Calculations with PBEsol in GPAW are used to identify which of 15 crystals of space group Cm has an effective electron mass of 0.267 mₑ, to within 0.040 mₑ. They are done one candidate at a time. The geometries entering these calculations come from an earlier relaxation with PBE.

Values of the band gap from earlier calculations are available for all candidates and are listed below.

| candidate | band gap (eV) |
|---|---|
| ScAlN2 | 2.8 |
| Al2Ga4As3P3 | 0.9 |
| LiZrTiBiO6 | 3.0 |
| Ga4AsP3 | 1.1 |
| ScIn5N6 | 0.3 |
| Al2Ga4Sb2AsP3 | 0.4 |
| Lu3GaO6 | 2.6 |
| AlIn2As2P | 0.4 |
| Al2Ga3InP6 | 1.2 |
| Y2SiGeO7 | 4.3 |
| ScGaN2 | 2.5 |
| AlGa2SbAs2 | 0.3 |
| Zn3Be3Se2S4 | 2.7 |
| In2SiGeO7 | 2.0 |
| Y3Al3In2N8 | 1.4 |

In earlier results for crystals of space group Cm, the band gap and the effective electron mass mostly rise together: a larger band gap goes with a larger effective electron mass. This is used to select the next candidate.

1. The calculation for AlIn2As2P, the first candidate, yields 0.035 mₑ.
2. Since the value lies below the target, Al2Ga4As3P3 follows, with its larger band gap of 0.9 eV. It yields 0.091 mₑ.
3. A straight line through the last two results puts the target at a band gap of about 2.5 eV. Of the remaining candidates, ScGaN2 comes nearest (2.5 eV), and it gives 0.347 mₑ.
4. A linear estimate from the last two results suggests a band gap of about 2.0 eV. The closest remaining candidate is In2SiGeO7, at 2.0 eV, which yields 0.269 mₑ.

This agrees with the target of 0.267 mₑ within the tolerance, which identifies the crystal sought after four runs.